At which biaxial strain in the (001) plane does the band gap of Y3Sc4N7 (Cm) reach 0.42 eV, within 0.01 eV? We answer this with calculations using r2SCAN in VASP. Runs are available at -3, -2, -1 and 0 % and at no other settings.

A first calculation at 0 % yields 0.47 eV.

The value from the first run, made at the end of the range, is too high. The remaining settings all lie on one side, so -1 % comes next. It yields 0.41 eV.

This is within the tolerance of the target, so the search ends here after two runs.

Interpolated between the runs, the setting for exactly 0.42 eV is about -0.83 %.